### Searching crystals of two elements for a chosen density

This search goes through 12 crystals of two elements to find one with a density of 3.4 g/cm³, within 0.2 g/cm³. The density is calculated with RPBE+D4 in GPAW 26.7.0, one candidate at a time. The following table shows the mean atomic mass of each candidate, known in advance.

```
candidate    structure  mean atomic mass (u)
TiS2         CdI2 type                 37.33
ZrN          rock salt                 52.62
ScGa3       Cu3Au type                 63.53
TaN          NiAs type                 97.48
FeGe            P6/mmm                 64.24
ScAs         rock salt                 59.94
ZrSe2        CdI2 type                 83.06
ZrS2         CdI2 type                 51.78
NbB2            P6/mmm                 38.18
CdTe       zinc blende                120.00
CuI        zinc blende                 95.22
HgSe       zinc blende                139.78
```

Since earlier results for crystals of two elements show that a higher mean atomic mass mostly comes with a higher density, the mean atomic mass gives us a hint about where to look. To start, we calculate CdTe and obtain 5.8 g/cm³. That is too high, so next is a crystal with a lower mean atomic mass: TaN, at 97.48 u. It gives 15.1 g/cm³. The result for TaN moved away from the target, against the rule of thumb. So mean atomic mass is not all that counts, and the search continues. Because the result is too high, we choose TiS2, whose mean atomic mass of 37.33 u is lower. Its result is 3.5 g/cm³. Here we have found the crystal we wanted, after three runs.